At which biaxial strain in the (110) plane does PbTiO3 (P4mm) have a band gap of 2.398 eV? A deviation of up to 0.006 eV is accepted. The search uses mBJ calculations run in VASP 6.6.1. Before these calculations, all structures were relaxed with PBEsol. The set of accessible settings is limited to -2, -1, 0, +1 and +2 %.

The first setting is -2 %. It yields 2.304 eV.
The first run used a setting at one end of the range. Its result was too low. Only settings on one side now remain. The next run uses -1 %. It gives 2.360 eV.
Drawing a straight line through the last two runs puts the target at about -0.3 %. The run is made at 0 %, as close as possible. It gives 2.395 eV.
This lies within the tolerance. The search ends after three runs.